The task is to find the pressure that gives Si3N4 (I-43d) a change in volume per atom of -5.16 %, to within 0.20 %. The change in volume per atom is calculated with PET-MAD-S 1.6 in UPET 0.3.1. Runs are possible at 5, 10, 15 and 20 GPa and at no other setting.

Starting at 20 GPa, we obtain -6.58 %.

The opening run sat at one end of the range of settings. Its value is too low. This leaves only the settings on one side. The search continues with 15 GPa, which yields -5.13 %.

With this result the target is met within the tolerance. In total the search took two runs.

An interpolation between the runs places the exact value of -5.16 % near 15.10 GPa.